The question here is simple: which share of Si replaced by Sn gives SiO2 (P6_3/mmc) a volume per atom of 29.24 Å³, to within 0.60 Å³? We answer it step by step with PBEsol calculations in VASP. Runs are possible at 0, 25, 50, 75 and 100 %, and at no other settings in between or beyond these.

Our first calculation is at 0 %. The result is 17.13 Å³. Because the first run was already at an extreme setting and came out too low, only settings in the other direction remain. We therefore move to 50 %, which gives 22.41 Å³. The last step went the right way but not far enough, so we go further, to 100 %. This gives 28.83 Å³. The result is close enough to the target value of 29.24 Å³, so no further runs are needed.

For reference, here are all of the runs from this example, in the order we made them.

```
share replaced (%),volume per atom (Å³)
0,17.13
50,22.41
100,28.83
```